At which biaxial strain in the (0001) plane does the in-plane stress of Al4SbAs3 (R3m) reach 1.149 GPa, to within 0.300 GPa? Calculations with PBE in VASP can answer that. The calculations can only be run at a fixed set of settings: -2, -1, +1 and +2 %.

A first calculation is made at -2 %. It returns -2.926 GPa.

The result so far is too low, and physics points the way: more stretching needs more tensile stress. Moving accordingly to -1 % gives -1.414 GPa.

By a linear estimate from the last two runs, the target lies near +0.7 %. The run at +1 %, the nearest setting available, gives 1.315 GPa.

This lands close enough to the target of 1.149 GPa, and the search stops there.